Wanted is the biaxial strain in the (010) plane at which the mean nearest-neighbour distance of MnCoNiPd (Pmm2) comes to 2.481 Å, give or take 0.001 Å. The answer comes from calculations with PBEsol in GPAW 26.7.0. The available settings are limited to -1, 0, +1 and +2 %.

The search starts at 0 %. The result is 2.466 Å. So far the value is too low. It is known that stretching a crystal usually moves its atoms apart. This points to +2 % as the next setting. The result is 2.481 Å. This is within the tolerance of the target. The search ends with two runs in total.